## Looking through crystals of space group P-42m for a suitable mean nearest-neighbour distance

This part looks for a crystal among 10 crystals of space group P-42m whose mean nearest-neighbour distance is 2.45 Å, with a tolerance of 0.02 Å. Candidates are calculated one after the other with PBE, using GPAW.

The table below lists the known mean atomic mass for each of the candidates.

| candidate | mean atomic mass (u) |
|---|---|
| Cd3Cu3P4 | 65 |
| Y4P2Se2S | 68 |
| B4BiSbAs2 | 65 |
| Si6GeSn | 45 |
| Li2VCuS4 | 32 |
| In4SbAs2P | 95 |
| Zr2HfTiS8 | 55 |
| Al5Ga3Au4 | 94 |
| YAl2GaN4 | 34 |
| CaZn6CdS8 | 50 |

For crystals of space group P-42m, previous calculations suggest that a higher mean atomic mass usually goes together with a larger mean nearest-neighbour distance. The search made use of this trend.

For the first candidate, Li2VCuS4, the calculated mean nearest-neighbour distance is 2.28 Å.

The result lies below the target, so CaZn6CdS8 is tried next, as its mean atomic mass is higher (50 u). It gives 2.41 Å.

A linear estimate points to a mean atomic mass of about 56 u. Among the remaining crystals, Zr2HfTiS8 is closest (55 u). For it, 2.46 Å is found.

The result is within the tolerance, which means this crystal is the answer, found after three runs.